The question is at which biaxial strain in the (001) plane the maximum zone-centre phonon frequency without LO shift of TaNb3P4 (C2) reaches 412 cm⁻¹, within 3 cm⁻¹. I answered it with PET-OMat-S calculations in UPET 0.3.1. The settings available to me are -3, -1.5, 0, +1.5 and +3 %, and nothing in between.

Starting at 0 %, I got 390 cm⁻¹. That is too low. One run doesn't show which way to go, so I made a second one at +3 %. It gives 376 cm⁻¹. From the last two runs, a linear estimate gives about −4.7 %. The closest available choice is −3 %. The result there is 443 cm⁻¹. The target is bracketed by −3 % and 0 %. A run at −1.5 %, between the two, gives 413 cm⁻¹. That is within the tolerance, so the search stops here. By interpolation between the runs, 412 cm⁻¹ falls at about −1.43 %.

Here are all the runs, in the order I made them.

| strain (%) | max. phonon at Γ, no LO shift (cm⁻¹) |
|---|---|
| 0 | 390 |
| 3 | 376 |
| −3 | 443 |
| −1.5 | 413 |